This example shows how to search for the share of Ag replaced by Pd that brings the maximum zone-centre vibration frequency of Ag (fcc) to 198.6 cm⁻¹, within 3.0 cm⁻¹. Each run is a PBE calculation in VASP 6.6.1. You cannot pick any setting you like, though. A run can be carried out at 0, 25, 50, 75 and 100 % only.

Starting at 25 %, we obtain 171.0 cm⁻¹.

Since the result is too low and one point tells us nothing about the direction, we add a run at 0 %. This gives 155.3 cm⁻¹.

If we draw a straight line through the last two results, it meets the target at roughly 69 %. We therefore run at 75 %, the closest available setting, and get 200.4 cm⁻¹.

The result is close enough to the target value of 198.6 cm⁻¹, so no further runs are needed.

The runs discussed above are collected in the table below, in the order in which they were carried out.

| share replaced (%) | max. vibration at Γ (cm⁻¹) |
|---|---|
| 25 | 171.0 |
| 0 | 155.3 |
| 75 | 200.4 |